## Target band gap for Ga2O3 (R-3c), varying the pressure

For Ga2O3 (R-3c), the pressure is varied until the band gap is 2.70 eV within 0.03 eV. Each run is a PBE calculation in GPAW. Possible settings: 0, 3, 6 and 12 GPa only.

First run at 0 GPa gives 2.22 eV. 3 GPa comes next, because the first run, made at an extreme setting, gave too low a value and left settings on one side only. Result: 2.36 eV. By a straight line through the last two points, the target lies at about 10.3 GPa. The run at 12 GPa, the closest setting available, gives 2.72 eV. This is within the tolerance, so the search ends.